An effective hole mass of 0.668 mₑ, within 0.050 mₑ, is the target for a search among 12 crystals of space group C2/m. Each candidate is calculated in turn with PBE+D3(BJ) in VASP. Values of band gap from earlier calculations are available for all candidates. They are given below.

| candidate | band gap (eV) |
|---|---|
| ZrHfS4 | 0.73 |
| ZrHfN2Cl2 | 1.96 |
| As2Se2S | 0.57 |
| Ga3Te2Se | 0.77 |
| Zr3Se2S4 | 0.45 |
| BiSeS | 0.62 |
| MgCdCl4 | 3.90 |
| ZrHf3S8 | 0.77 |
| Li2P3 | 0.84 |
| W2TeSe3 | 0.73 |
| AlAuCl4 | 1.46 |
| ZrSn2S6 | 0.46 |

For crystals of space group C2/m, earlier results indicate that the effective hole mass is mostly larger where the band gap is larger. Candidates are chosen accordingly.

Calculation of the first candidate, BiSeS, yields 0.469 mₑ.

A larger band gap is sought because the last value is too low. The candidate Li2P3 (0.84 eV) is taken and gives 0.762 mₑ.

With the result too high, ZrHfS4 is calculated next, as its band gap of 0.73 eV is smaller. The value obtained is 0.640 mₑ.

The target of 0.668 mₑ is met, so this is the crystal that was looked for.